Locating the pressure that gives Sb4Te3Se3 (C2/m) a chosen density

The aim is to find the pressure at which the density of Sb4Te3Se3 (C2/m) reaches 6.61 g/cm³, to within 0.04 g/cm³. Calculations with PBE+D3(BJ) in the unnamed plane-wave code are used for this. Runs can be performed only at 0, 1.5, 3 and 6 GPa.

Starting at 0 GPa gives 6.27 g/cm³. The value so far is too low. Since pressure raises the density, the next setting is 3 GPa, which gives 6.69 g/cm³.

The target lies between the results at 0 GPa and 3 GPa, so the next run is at 1.5 GPa, between them. It gives 6.50 g/cm³. The search ends without a match. The target of 6.61 g/cm³ falls between the results for neighbouring settings 1.5 GPa and 3 GPa, yet both miss the tolerance. 3 GPa comes closest, with 6.69 g/cm³, and linear interpolation puts the target near 2.4 GPa.